The aim is to find the pressure at which Al2SbP (R3m) has a density of 3.665 g/cm³ to within 0.020 g/cm³. Each run is an r2SCAN calculation in the unnamed plane-wave code. The accessible settings are limited to 0, 2, 4, 6 and 8 GPa.

The first run, at 0 GPa, gives 3.467 g/cm³.

The current value is too low. It is known that pressure raises the density. Accordingly, 2 GPa comes next and yields 3.564 g/cm³.

By a linear estimate, the target lies at about 4.1 GPa. The next run uses 4 GPa, the nearest available, and gives 3.654 g/cm³.

That matches the target of 3.665 g/cm³ within the tolerance, and the search stops here.

The table gives every run in the order of execution.

```
pressure (GPa)  density (g/cm³)
0                         3.467
2                         3.564
4                         3.654
```